The question is which of 10 crystals of space group Cm reaches a transverse speed of sound of 2.47 km/s, with a tolerance of 0.06 km/s. Candidates are calculated individually with SevenNet-0 in SevenNet. The table lists the mean nearest-neighbour distance of each candidate, taken from earlier calculations.

\begin{tabular}{lr}
\hline
candidate & mean nearest-neighbour distance (Å) \\
\hline
MgGeO3 & 1.847 \\
W2MoSi5Ge & 2.618 \\
TaAg2Pt2 & 2.747 \\
Zn3Ga2GeO8 & 1.949 \\
Si5Ge3Sn2 & 2.449 \\
Mg5Se2S3 & 2.495 \\
Y2Sc2ZrHfO10 & 2.102 \\
Al2Se2S & 2.342 \\
Si3GeSn6 & 2.588 \\
AlIn3BP5 & 2.283 \\
\hline
\end{tabular}

The candidates are crystals of space group Cm. For such crystals of space group Cm, earlier results link a larger mean nearest-neighbour distance with a lower transverse speed of sound in most cases. The choice relies on this link.

The search starts with TaAg2Pt2, which gives 1.69 km/s. The result is too low, so the next candidate has a smaller mean nearest-neighbour distance: Al2Se2S, at 2.342 Å. It gives 2.35 km/s. On a linear estimate, the target corresponds to a mean nearest-neighbour distance of about 2.268 Å. Among the candidates not yet tried, AlIn3BP5 is closest with 2.283 Å. Its result is 2.51 km/s. The result matches the target of 2.47 km/s within the tolerance, so this crystal is the one sought.